Electron affinity of YSc4N5 (I4/m) as a function of thickness of a film with (110) faces

The objective is an electron affinity of 2.495 eV for YSc4N5 (I4/m), to within 0.050 eV, by adjusting the thickness of a film with (110) faces. Each run is an LAK calculation in VASP 6.6.1. Structural relaxation was carried out in advance with PBEsol, not with the method used for the values reported here. Calculations are available only at the following settings: 5.1, 10.2, 15.3 and 20.4 Å.

A first calculation at 20.4 Å yields 3.494 eV. With the first run at the limit of the range giving too high a value, the remaining settings all lie on one side of it. Of these, 15.3 Å is taken next. The result is 3.360 eV. The last step went in the right direction but not far enough. The next run, at 10.2 Å, gives 3.106 eV. Moving in the same direction, a run is made at 5.1 Å, since the previous step fell short. It gives 2.466 eV. This meets the target: at 5.1 Å, the value is 2.466 eV. In total, four runs were required.